Finding the right biaxial strain in the (110) plane for a chosen in-plane stress in CuAs2O4 (P4_2/mbc)

The question here is which biaxial strain in the (110) plane brings the in-plane stress of CuAs2O4 (P4_2/mbc) to -0.76 GPa, within 0.10 GPa. We answer it with PET-OMat-S+D3(BJ) calculations in UPET. Runs are possible at -1.5, -0.75, +0.75 and +1.5 %, and at no other settings.

A first calculation at +1.5 % yields 1.39 GPa.
The value so far is too high. Since more stretching needs more tensile stress, the next setting to try is +0.75 %, which gives 0.71 GPa.
The last two runs, joined by a straight line, reach the target at roughly -0.87 %. So the next run is at -0.75 %, the nearest setting available, giving -0.76 GPa.
So -0.75 % is the answer, giving -0.76 GPa against a target of -0.76 GPa. It took three runs in all.